Which of the crystals that contain antimony comes closest to a target elastic constant C12?

The task is to find, among 12 crystals that contain antimony, one whose elastic constant C12 is 72.92 GPa to within 3.00 GPa. Each candidate is calculated in turn with PET-OMat-S in UPET.

Before the search, we gather the formation energy of each candidate from earlier calculations into a table.

\begin{tabular}{lrr}
\hline
candidate & structure & formation energy (eV/atom) \\
\hline
Bi2SbS3 & P-3m1 & -0.048 \\
Ba2SbI & P3m1 & -1.401 \\
AlGa2SbAs2 & I-4m2 & -0.292 \\
Mn3Zn2Co6Sb & P-3m1 & -0.066 \\
AlGa2SbN2 & P3m1 & -0.410 \\
Fe2Pt2SnSb & R3m & -0.141 \\
Al3Ga2SbAs4 & I-4m2 & -0.336 \\
In3Sb2P & P3m1 & -0.105 \\
VGaSb & P3\_112 & -0.002 \\
TiCrSb & P-62m & -0.103 \\
InAu2PdSb & P3m1 & -0.141 \\
Cu2AgSb & F-43m & 0.221 \\
\hline
\end{tabular}

For crystals that contain antimony, earlier results suggest that the elastic constant C12 tends to be higher when the formation energy is higher. We let this guide the search. For the first candidate, Bi2SbS3, we obtain an elastic constant C12 of 84.79 GPa. We are above the target, so we move to Fe2Pt2SnSb, with a lower formation energy of -0.141 eV/atom. Its result is 102.24 GPa. For Fe2Pt2SnSb the result moved the wrong way. The formation energy is a useful guide but not a complete one, so we continue. We are above the target, so we move to AlGa2SbN2, with a lower formation energy of -0.410 eV/atom. Its result is 71.86 GPa. This crystal meets the requirement, and we stop here after three runs.